Objective: one of 12 crystals of space group P4/mmm with an effective electron mass of 0.51 mₑ, to within 0.02 mₑ. Method: PBE in VASP, one candidate per run.

Previously calculated band gaps for all candidates are as follows.

```
candidate      band gap (eV)
K2PtBr4                  1.4
Cs2CdPbBr2Cl4            1.9
Mg6TeSe2S3               1.5
HfTi2Ge3O9               1.0
Ce3SnO8                  1.1
SrCaHf2O6                3.7
Sr3HfTi2O9               1.8
Li4PbSe2I2               0.9
KAgBr2                   0.8
NaLaSn2O6                1.3
LuScAl2O6                1.8
Hf3SnO8                  1.6
```

The selection is guided by earlier results for crystals of space group P4/mmm: in these, band gap and effective electron mass mostly increase together.

The first calculation, for Li4PbSe2I2, yields 0.27 mₑ.

The last value lies below the target. Moving to a larger band gap, Cs2CdPbBr2Cl4 (1.9 eV) is calculated, and 0.36 mₑ is obtained.

The last two points, taken as linear, give a band gap of about 3.6 eV for the target. The nearest remaining candidate, SrCaHf2O6 with 3.7 eV, gives 0.50 mₑ.

This is the crystal that was sought, and the search ends.